For GaInSe2 (single layer), which biaxial strain in its plane gives a band gap of 1.50 eV? Within 0.02 eV is close enough. Calculations with r2SCAN in VASP 6.6.1 will tell. The available settings are 0, +0.75, +1.5 and +2.25 %. No others can be run.

The first run is at +1.5 %. It gives 1.63 eV. That is too high. One run cannot show which way to go, so we try a second setting, at +0.75 %. It gives 1.78 eV. A straight line through the last two runs reaches the target at about +2.15 %. The nearest setting available is +2.25 %. It gives 1.49 eV. That lies within the tolerance. The search is complete after three runs.

Here are all the runs from this section, listed in the order they were made.

\begin{tabular}{lr}
\hline
strain (\%) & band gap (eV) \\
\hline
1.5 & 1.63 \\
0.75 & 1.78 \\
2.25 & 1.49 \\
\hline
\end{tabular}